# Finding the strain along [100] under uniaxial stress that gives MgZnO2 (Pmc2_1) a chosen volume per atom

This section determines the strain along [100] under uniaxial stress that brings the volume per atom of MgZnO2 (Pmc2_1) to 11.877 Å³ within 0.006 Å³. The calculations use PBEsol in the unnamed code. The calculations cover only the settings -2, -1, 0, +1 and +2 %.

We start the search at 0 %, which gives 11.828 Å³. The value so far is too low. Since stretching a crystal usually gives it more volume, the next run moves to +1 %, which gives 11.856 Å³.

A linear estimate from the last two runs places the target near +1.8 %. We run at +2 %, the closest available setting, and obtain 11.880 Å³. The value falls within the tolerance, which concludes the search.